**Reaching a wanted density in InSb (zinc blende): a scan of the share of In replaced by Ga**

At which share of In replaced by Ga does the density of InSb (zinc blende) come to 5.663 g/cm³, within 0.004 g/cm³? This is answered with calculations using PBEsol in VASP. The choice is limited to 0, 25, 50, 75 and 100 %, because runs were possible only at these settings.

The first run, at 75 %, gives 5.598 g/cm³. This lies below the target. To find out which way to go, a second run is made at 25 %, and it gives 5.652 g/cm³.

This moved toward the target without reaching it, so we go further to 0 %, which gives 5.661 g/cm³. This is within the tolerance, so the search ended after three runs.